The goal is to find, among 9 single layers, a crystal with an ionisation energy of 5.614 eV. A deviation of 0.040 eV is accepted. The ionisation energy of each candidate is computed separately with rSCAN in VASP 6.6.1. The crystal structures were relaxed beforehand with PBEsol. The candidates and their band gaps, known from earlier calculations, are shown in the table below.

```
candidate  band gap (eV)
PtS2                 2.0
PtSnS4               1.5
NbReMo2S8            1.2
WMoS4                1.9
ZnSnI2Br4            1.9
ZrTiSe4              0.0
WMo2Se2S4            1.8
NbReWMoS8            1.2
PtSnSe4              1.1
```

Earlier results for single layers show that those with a larger band gap mostly have a higher ionisation energy. This trend guides the choice of candidates.

1. First, PtS2 is calculated. The result is 6.684 eV.
2. The value is above the target. The next candidate needs a smaller band gap. ZrTiSe4 has 0.0 eV and gives 5.619 eV.

This crystal fulfils the target of 5.614 eV. The search is complete.